Pressure required for a target mean nearest-neighbour distance in Li2TaNbO6 (P4/m)

The question considered is which pressure brings the mean nearest-neighbour distance of Li2TaNbO6 (P4/m) to 2.0446 Å, with a tolerance of 0.0030 Å. It is answered by MACE-MPA-0 calculations in MACE 0.3.16. The search is restricted to the computed settings, namely 0, 5, 10 and 20 GPa.

A first calculation at 5 GPa gives 2.0518 Å.

As pressure usually brings the atoms closer together, and the value obtained so far was too high, the search continued with 10 GPa. The result was 2.0347 Å. Between the adjacent settings 5 GPa and 10 GPa the result passes 2.0446 Å, but neither setting gives a value within the tolerance. The best available is 5 GPa, which gives 2.0518 Å. Interpolating linearly between the two suggests that the target would be reached near 7.1 GPa.